At what pressure does the lattice parameter c of TiSi2 (Fddd) equal 8.5382 Å to within 0.0040 Å? This is determined by PBE calculations in VASP 6.6.1. The set of permitted settings is restricted to 0, 2, 4 and 6 GPa.

At 0 GPa the calculation yields 8.5687 Å. The setting 2 GPa is chosen next, since the value so far is too high and pressure usually shortens the lattice parameters. The calculation at 2 GPa gives 8.5392 Å. The result lies within the tolerance, so the search ends here.